Which of the films with (100) faces has the electron affinity we want

Here we have 16 films with (100) faces, and we want the one whose electron affinity is 4.74 eV, give or take 0.10 eV. The electron affinity of each candidate gets calculated with PBEsol in VASP 6.6.1, one after the other.

We can write down the band gap for each candidate, since earlier calculations already give it:

| candidate | crystal structure | film | band gap (eV) |
|---|---|---|---|
| MgZn2O3(100) | C2 | 9.7 Å | 1.687 |
| RbC2N3(100) | – | 9 Å, N at the surface | 4.506 |
| SiGe(100) | I-4m2 | 7.9 Å, H-capped | 1.038 |
| Mg3Br4F2(100) | I4/mmm | 11.6 Å | 3.428 |
| AlGaO3(100) | C2/m | 5.8 Å | 3.098 |
| ZrO2(100) | P4_2/nmc | 10.8 Å | 3.423 |
| LaBiSe2O(100) | P4/nmm | 4.1 Å | 1.047 |
| Mg2CdO3(100) | C2/m | 19.8 Å | 1.737 |
| Pb5Se3S2(100) | I4/mmm | 8.5 Å | 1.022 |
| BaSrHfTiO6(100) | I-4 | 8.5 Å | 2.809 |
| Mg2SeS(100) | Pmmn | 5.6 Å | 0.423 |
| In2TeS(100) | Pmn2_1 | 6.3 Å | 0.199 |
| InAlN2(100) | Pna2_1 | 8.6 Å | 1.046 |
| Si3GeC2(100) | Imm2 | 6.2 Å | 0.393 |
| Cs3I2Br(100) | Cmmm | 15.7 Å | 3.361 |
| Ba2ZrO4(100) | I4/mmm | 4.2 Å | 2.837 |

Here is what guides the choice: among films with (100) faces, a larger band gap mostly goes with a smaller electron affinity, going by earlier results. First up is InAlN2(100), at 4.33 eV. This undershoots. The search turns to Mg2SeS(100), whose band gap is smaller at 0.423 eV. The result is 4.24 eV. That didn't go as expected. With Mg2SeS(100) we landed further from the target, so clearly the band gap isn't all that matters. Since the value is too low, a smaller band gap is looked for. In2TeS(100) (0.199 eV) is chosen and gives 4.79 eV. Here we have it: this crystal is the one we wanted.